Biaxial strain in the (0001) plane required for a target volume per atom in AlN (wurtzite)

This section determines the biaxial strain in the (0001) plane for which AlN (wurtzite) has a volume per atom of 10.524 Å³, with a tolerance of 0.030 Å³. The calculations were done with MACE 0.3.16 at the MACE-MPA-0 level. Permitted settings for the runs: -2, -1, 0, +1 and +2 %.

At 0 %, the calculated value is 10.677 Å³. The last value is too high. Because stretching a crystal usually gives it more volume, the search moves to −1 %. The result there is 10.532 Å³. The result is within the tolerance, so no further runs are needed. Total: two runs.